The task: find the biaxial strain in the (0001) plane at which SiO2 (P6_322) has a band gap of 6.01 eV, give or take 0.01 eV. Each trial is an rSCAN calculation run in Quantum ESPRESSO. A relaxation with PBE provided the crystal structures for these calculations. For this exercise, a calculation can be done at -1.2, 0, +1.2 and +2.4 %, but not in between or beyond these values.

At 0 %, the first calculation gives 5.98 eV. Since the result is too low and one point says nothing about the trend, we also try -1.2 %. This gives 6.01 eV. This is within the tolerance, so the search ends here.